For BiTeCl (P6_3mc), the question is which biaxial strain in the (0001) plane yields a density of 6.42 g/cm³, within 0.01 g/cm³. The answer is sought through PBE+D3(BJ) calculations performed with VASP. Only the settings -1, 0, +1 and +2 % are accessible to the calculations.

At 0 %, the initial calculation yields 6.36 g/cm³.

At this stage the result is too low. It is known that stretching a crystal usually lowers its density. The search therefore moves to -1 %, where the value is 6.42 g/cm³. The value is sufficiently close to the target of 6.42 g/cm³, and the search is complete after two runs.